## Search among crystals that contain gallium for a target formation energy

Goal: among 11 crystals that contain gallium, a crystal with a formation energy of −2.2207 eV/atom (within 0.0800 eV/atom). Each candidate was run singly with PBE in Quantum ESPRESSO.

Known from previous calculations, the volume per atom of the candidates was as follows.

| candidate | structure | volume per atom (Å³) |
|---|---|---|
| ScGa3O6 | R3 | 10.52 |
| Ga6Sb3As2P | Pm | 26.17 |
| AlGa4P4N | Cm | 18.76 |
| La3Mg3GaTl2 | P-6 | 27.81 |
| LuGa2InO6 | Cm | 12.35 |
| GaInN2 | Pmc2_1 | 13.72 |
| LuAlGa2O6 | Cm | 11.67 |
| Sc4GaInN6 | Pmmm | 11.49 |
| GaIn | R-3m | 23.44 |
| Sc3Al3Ga2N8 | P3m1 | 12.38 |
| Al2Ga2SbN3 | P3m1 | 15.44 |

Previous results for crystals that contain gallium had shown that the formation energy was mostly higher where the volume per atom was larger. This was used to pick candidates. The search began with Sc3Al3Ga2N8. Result: −1.1884 eV/atom. Since the value was too high, the next candidate needed a smaller volume per atom. ScGa3O6, at 10.52 Å³, was run and gave −2.1837 eV/atom. The value fell within the tolerance, so the search ended with this crystal.